## Density of Hg4Se3S (P3m1) as a function of biaxial strain in the (0001) plane, and where it meets the target

For Hg4Se3S (P3m1), the aim is to find the biaxial strain in the (0001) plane at which the density becomes 8.25 g/cm³, within 0.02 g/cm³. This was done with Stillinger-Weber, using LAMMPS. Keep in mind that we can run it at -2.4, -1.2, 0, +1.2 and +2.4 %, and at no other setting.

I started at 0 %, which gave 8.14 g/cm³. The value so far is too low. Since stretching a crystal usually lowers its density, the next setting belongs on the side that corrects this, so I tried -2.4 %, which gives 8.36 g/cm³.

Going by a straight line through the last two points, the target should be reached near -1.2 %. The nearest available setting, -1.2 %, gave 8.24 g/cm³. This result is close enough to 8.25 g/cm³, so no further runs are needed. The search took three runs in total.